Among 11 crystals that contain copper, we looked for a volume per atom of 17.675 Å³ to within 0.500 Å³, calculating one candidate at a time with r2SCAN in VASP. Each candidate's mean atomic mass was available before the search:

```
candidate	mean atomic mass (u)
CuInS2 (P1)	60.6
CuAg3Sb4S8 (Pm)	70.7
InCd2CuS4 (I-42m)	66.4
Cu4SnP4 (P-43m)	55.2
Al6CuIr (P-6m2)	52.2
Al2Ni2Cu3Pt3 (Pm)	94.7
Mg2Cu (P6_222)	37.4
ZnCuH2 (P4/mmm)	32.7
BaCuTe2 (P4/nmm)	114.0
Cu6AsPO8 (P23)	38.4
AlCuMo2Se8 (P2)	76.2
```

Among crystals that contain copper, a higher mean atomic mass had mostly gone with a larger volume per atom in earlier results, and we chose candidates accordingly.

1. We started with ZnCuH2, which gave 8.588 Å³.
2. The result fell short of the target, so we went to InCd2CuS4, whose mean atomic mass of 66.4 u is higher. It gave 23.273 Å³.
3. A linear estimate gave about 53.6 u for the mean atomic mass. The closest candidate left was Al6CuIr, with 52.2 u, and it came out at 15.208 Å³.
4. A straight line through the last two results put the target at a mean atomic mass of about 56.5 u. The nearest remaining candidate was Cu4SnP4 (55.2 u), which gave 18.083 Å³.

That matched the target of 17.675 Å³, and no further crystals were checked.